The question here is which of 16 crystals that contain cadmium reaches an effective electron mass of 0.09 mₑ, within 0.01 mₑ. Candidates are calculated one after the other with LDA, using VASP.

Listed below is the minimum direct gap for each candidate, known from calculations carried out earlier.

```
candidate	structure	minimum direct gap (eV)
ScCdS2Cl	P2/m	1.0
CdPbTeSe	P3m1	1.0
Zn4CdSnO6	R3	1.6
MgCdO2	P4/nmm	1.7
Mg4CdO5	Immm	3.0
CdSe	wurtzite	0.5
Mg2ZnCdO4	P3m1	1.0
Mg2CdHg2Se5	I-4m2	0.4
Be4CdTe5	I-4m2	1.6
Li6CdCl8	Fm-3m	4.0
Lu2CdS4	spinel	0.8
Mg3Cd4HgSe8	Pm	0.7
Zn5CdHg2Te8	Pm	0.5
Mg5CdTe6	C2	1.1
MgZn3Cd2Se6	P31m	1.0
SrCdO2	R-3m	2.3
```

The choice of candidates is guided by earlier results for crystals that contain cadmium. In these, a larger minimum direct gap has mostly come with a larger effective electron mass.

1. For the first candidate, Be4CdTe5, the calculation gives 0.37 mₑ.
2. The last result is too high, so a crystal with a smaller minimum direct gap is next: Mg3Cd4HgSe8, whose minimum direct gap is 0.7 eV. It gives 0.09 mₑ.

With this result the search is complete. It took two runs in total.